Among 8 crystals of three elements, one with a refractive index of 2.828, within 0.020, was sought. Each candidate was calculated in turn with PBEsol+U in VASP. These calculations used structures relaxed previously with r2SCAN.

Earlier calculations had already given the band gap of every candidate. These values are listed below.

\begin{tabular}{lrr}
\hline
candidate & structure & band gap (eV) \\
\hline
Na2WO4 & spinel & 5.0 \\
CuPN2 & I-42d & 2.4 \\
ZnBeTe2 & P-4m2 & 1.8 \\
BaTiO3 & Amm2 & 2.7 \\
BaTiO3 & P4mm & 2.2 \\
SrZn2O3 & Immm & 1.8 \\
VGa3O7 & R3m & 3.6 \\
SrTiO3 & cubic perovskite & 2.3 \\
\hline
\end{tabular}

For crystals of three elements, a larger band gap had mostly gone with a lower refractive index in earlier results, and this was used to decide which candidate to try. First, VGa3O7 was calculated: 2.032. This was too low, so a crystal with a smaller band gap came next: ZnBeTe2, whose band gap was 1.8 eV. It gave 2.834. This was the crystal that was sought, and the search stopped after two runs.